### The transverse strain of TiO2 (Pnma) as a function of strain along [001] under uniaxial stress

I looked for the strain along [001] under uniaxial stress at which TiO2 (Pnma) has a transverse strain of −0.29 %, allowing 0.06 % either way, and used PET-OMat-S in UPET for every run. The settings are limited to -2.4, -1.2, +1.2 and +2.4 %, so any run has to use one of them.

My first run was at +2.4 %. It gave −0.66 %. The value so far is too low. Since a crystal that is stretched in one direction usually shrinks across it, I moved to −1.2 %, which gave 0.36 %. Following a straight line through the last two runs leads to about +1.1 %. The nearest available setting, +1.2 %, gave −0.27 %. Since this lies within the tolerance, no further runs were needed. The search took three runs in total.